# Target transverse speed of sound: a search through crystals of space group Cm

Of 12 crystals of space group Cm, one was sought with a transverse speed of sound of 2.59 km/s, within 0.06 km/s. The transverse speed of sound was calculated candidate by candidate, using PET-OMAD-S in UPET.

Earlier calculations had given the volume per atom for every candidate. These values are listed below.

| candidate | volume per atom (Å³) |
|---|---|
| ZnCd4SeS4 | 24.12 |
| In5AsP4 | 25.94 |
| YGaN2 | 14.10 |
| AlGa7As5P3 | 21.72 |
| AlGaIn4AsP5 | 24.02 |
| Mg5TeSe2S2 | 20.22 |
| Ti3Mo3Si5 | 14.85 |
| Nb3V3CN5 | 9.51 |
| VW2Si3 | 13.83 |
| MgCd7Te5Se3 | 31.63 |
| TiWN | 11.86 |
| ZnAlRe2Mo2 | 14.51 |

Among crystals of space group Cm, a larger volume per atom had mostly gone with a lower transverse speed of sound in earlier results. The search was steered by this.

Started with YGaN2, which gave 2.88 km/s. The last result was above the target. Next was ZnAlRe2Mo2, chosen for its larger volume per atom of 14.51 Å³, and it gave 2.58 km/s. That matched the target of 2.59 km/s within the tolerance, and the search among crystals stopped here.